Goal: find the strain along [010] under uniaxial stress at which the uniaxial stress of Sr2CaTi3O9 (Cmmm) reaches 2.21 GPa, within 0.50 GPa. Calculated with rigid-ion Morse in LAMMPS. We can compute at -2, -1, +1 and +2 % and at no other settings.

Run 1, at +2 %, gives 4.89 GPa. Value too high at this point. More stretching needs more tensile stress, so we try −1 % next. The run gives −2.69 GPa. From a straight line through the last two results: about +0.9 %. Nearest setting, +1 %, gives 2.51 GPa. This meets the target of 2.21 GPa. Done after three runs.